Calculations in SIESTA 5.4.2 with RPBE are used here. They should find the pressure at which Nb2Se5 (I4/mmm) reaches a volume per atom of 40.621 Å³, within 0.200 Å³. The choice of settings is fixed. Calculations can be done at 0, 1, 2, 3 and 4 GPa, and at no other values.

We start at 3 GPa. The result is 38.386 Å³. Our value is too low. Because pressure lowers the volume per atom, the search moves toward 1 GPa. That run gives 40.720 Å³. It meets the tolerance. In total the search took two runs. Exactly 40.621 Å³ lies at about 1.08 GPa, interpolated between runs.